Calculations with PBE in CP2K are used to find the pressure at which the density of TiNbCl6 (Fm-3m) equals 2.589 g/cm³ to within 0.009 g/cm³. Only the settings 0, 1, 2 and 4 GPa were available for the runs.

At 4 GPa, the first run yields 2.768 g/cm³.

It is known that pressure raises the density. With the present value too high, the next run therefore uses 1 GPa, which yields 2.639 g/cm³.

A straight line through the last two runs reaches the target at about -0.2 GPa. The nearest available setting is 0 GPa, and it gives 2.590 g/cm³.

With this value inside the tolerance, the search is complete after three runs.

In the table below, the runs described above appear in the order in which they were carried out.

```
pressure (GPa)  density (g/cm³)
4                         2.768
1                         2.639
0                         2.590
```